Aim: among 11 crystals that contain tin, find one with an elastic constant C11 of 87 GPa (tolerance 4 GPa). Each candidate is calculated in turn with SevenNet-0, using SevenNet.

Previously calculated formation energy per candidate:

```
candidate,formation energy (eV/atom)
MgIn2SnO6 (P-6m2),-1.7049
ZrTiSiSnO8 (I-4m2),-2.4848
Co4SnP (P-6m2),-0.0334
NiAgSn2 (P-3m1),-0.1342
NaSnO3 (P4mm),-1.2197
SnSiO3 (R32),-1.7091
Ba4ZnCdSn2 (R-3m),-0.5232
NiRuSn8 (I-4c2),-0.1445
SnSiO4 (F-43m),-2.0390
Cd4SiSnO8 (F-43m),-1.4871
Si5Sn3 (R3m),0.1534
```

Within crystals that contain tin, earlier results suggest that a higher formation energy mostly means a lower elastic constant C11. Candidates picked with that in mind.

Began with MgIn2SnO6 and got 176 GPa.

Result above target. Next candidate NiRuSn8, whose formation energy of -0.1445 eV/atom is higher. It gives 88 GPa.

Match found: this is the crystal that was looked for. Search closed.